Sought: the thickness of a film with (11-20) faces at which HfTaCN (R3m) has a work function of 3.759 eV, within 0.020 eV. Calculated with PBEsol in VASP. No settings other than 4.7, 6.3, 7.9 and 9.5 Å are available for runs.

The search starts at 4.7 Å, with a result of 3.930 eV. Because the first run, at the end of the range, already came out too high, the search moves to the remaining side and continues with 7.9 Å: 3.639 eV. Since the target falls between the results at 4.7 Å and 7.9 Å, the next run is at 6.3 Å: 3.763 eV. This meets the target within the tolerance. The search ends after three runs.